### Search among crystals of space group R-3m for a target density of states near the Fermi level

Which of 9 crystals of space group R-3m has a density of states near the Fermi level of 0.46 states/eV per atom, within 0.01 states/eV per atom? The density of states near the Fermi level is calculated with MS2 in GPAW 26.7.0, one candidate at a time. Geometries come from a prior relaxation with PBE.

The candidates and their known mean atomic mass are as follows.

```
candidate   mean atomic mass (u)
CuPt                         129
CoCu                          61
Al4CoNiRu2                    53
TaNbC2                        74
PdPtSi4                       69
MgAl                          26
TiSiN2                        26
TiVC2                         31
Hg2SeS                       128
```

For crystals of space group R-3m, earlier results link a higher mean atomic mass to a higher density of states near the Fermi level in most cases. The choice follows this rule.

First candidate: MgAl. Its density of states near the Fermi level comes out as 0.42 states/eV per atom. The value lies below the target, so TiVC2 is chosen for its higher mean atomic mass, 31 u. It yields 0.41 states/eV per atom. TiVC2 gives a result further from the target, contrary to the rule of thumb. So more than mean atomic mass matters. To raise the result, a crystal with a higher mean atomic mass is taken: Al4CoNiRu2 (53 u). Its result is 0.19 states/eV per atom. Against the rule of thumb, Al4CoNiRu2 moved the result away from the target. The mean atomic mass does not decide alone. Since the result lies below the target, the next candidate has a higher mean atomic mass. It is CuPt, at 129 u, and it gives 0.45 states/eV per atom. That is close enough to the target, and this crystal is the one looked for.